We seek a crystal with a maximum lasting d-shell moment of 2.126 μB, within 0.090 μB, among 10 crystals of three elements. Each candidate is calculated in turn with PBEsol+DMFT, using w2dynamics. The crystal structures were relaxed beforehand with r2SCAN. DMFT describes the paramagnet at 600 K.

Previous calculations have determined the maximum instantaneous d-shell moment of all candidates. The table gives these results.

| candidate | structure | max. instantaneous moment of a d shell (μB) |
|---|---|---|
| Fe3Ni4Ir2 | Fmm2 | 2.6 |
| Fe2Ni4Ir3 | Imm2 | 2.6 |
| Al3NiRh2 | P-3m1 | 1.1 |
| V6CoRh | Pm-3 | 1.9 |
| TaAlRu2 | Heusler | 1.4 |
| ScPdP | half-Heusler | 0.8 |
| TiTaAl6 | P4/mmm | 1.7 |
| HfTiSi | P-62m | 1.6 |
| V4C3O | Cmmm | 1.8 |
| FeCo4Ni4 | I4/mmm | 2.6 |

Earlier work on crystals of three elements links the maximum instantaneous d-shell moment to the maximum lasting d-shell moment. Where the maximum instantaneous d-shell moment is larger, the maximum lasting d-shell moment is mostly larger as well. This guides the selection.

The calculation begins with TaAlRu2 and yields 0.000 μB.

Too low a value calls for a larger maximum instantaneous d-shell moment. The candidate Fe3Ni4Ir2, with 2.6 μB, is calculated next and gives 2.194 μB.

This is the crystal that was looked for. No further candidate needs to be examined.